# Minimum direct gap of YScGaN3 (Imm2) as a function of pressure

The task for YScGaN3 (Imm2) is to find the pressure that brings its minimum direct gap to 2.023 eV, within 0.004 eV, using r2SCAN calculations in VASP. Runs can be done at 0, 2.5, 5, 7.5 and 10 GPa only.

At 0 GPa, the first calculation returns 2.034 eV.

With the starting run at the edge of the range and its value too high, all remaining candidates lie on one side. Result for 2.5 GPa: 2.024 eV.

That is within tolerance, so the search stops here.